# The volume per atom across crystals that contain cadmium and the search for a chosen value

Calculations with N12 in VASP 6.6.1 are used to search 12 crystals that contain cadmium for one whose volume per atom comes to 26.41 Å³, allowing a deviation of 0.20 Å³, with one candidate calculated at a time. The search can draw on the mean atomic mass, known for every candidate and set out in the table below.

| candidate | structure | mean atomic mass (u) |
|---|---|---|
| HgCdSe2 | Cm | 117.74 |
| CdCu2PbTe4 | I-42m | 119.64 |
| Ga4CdSb4Se | R3m | 95.73 |
| CdSe | zinc blende | 95.69 |
| AlCd2AuSe4 | I-42m | 95.58 |
| CdGeAs2 | I-42d | 83.72 |
| CdAg2SnTe3S | Cc | 107.71 |
| TiCdCu2Te4 | I-42m | 99.72 |
| CdCu2SnTe4 | I-42m | 108.58 |
| Cd2SeS | I-42d | 83.96 |
| Mg2ZnCdO4 | R-3m | 36.30 |
| AlCd2AgSe4 | I-42m | 84.44 |

Among crystals that contain cadmium, a higher mean atomic mass has mostly gone together with a larger volume per atom in earlier results, which provides a guide for the search.

The search begins with Ga4CdSb4Se, whose volume per atom comes out as 28.61 Å³.

With the value too high, the next choice is AlCd2AgSe4, which has a lower mean atomic mass of 84.44 u and gives 26.30 Å³.

With this result, the crystal in question is identified as the one that was sought, after two runs in total.